For Ba2TiSnO6 (Fm-3m), the question was at which pressure its volume per atom would equal 13.238 Å³, to within 0.030 Å³. Runs with PBEsol in GPAW 26.7.0 were made to answer it. Runs could be performed only at 0, 2, 4, 6 and 8 GPa.

At 0 GPa, the first run gave 13.302 Å³. Because pressure lowers the volume per atom, and the value obtained so far was too high, the appropriate next setting was 2 GPa. It gave 13.148 Å³. The target of 13.238 Å³ lay between the results for 0 GPa and 2 GPa, which were neighbouring settings, but neither result was within the tolerance. The closer of the two was 0 GPa, with 13.302 Å³. A straight line between the two results reached the target at about 0.8 GPa.